**Finding the shear strain between [010] and [001] that gives TaNb5As3P3 (Cm) a set mean nearest-neighbour distance**

At which shear strain between [010] and [001] does TaNb5As3P3 (Cm) reach a mean nearest-neighbour distance of 2.516 Å, within 0.002 Å? PBEsol calculations in GPAW answer this. Only the settings 0, +1.2, +2.4 and +3.6 % are available for runs.

The run at 0 % comes out at 2.542 Å.
Since the first run, at an end setting, already gave a value that is too high, only one side is left. Next: +2.4 %, giving 2.524 Å.
A straight line through the last two runs reaches the target near +3.5 %. The nearest available setting, +3.6 %, gives 2.512 Å.
The search ends without a match. The results for +2.4 % and +3.6 % enclose 2.516 Å, yet both miss the tolerance, +3.6 % being closer with 2.512 Å. A straight line gives about +3.2 %.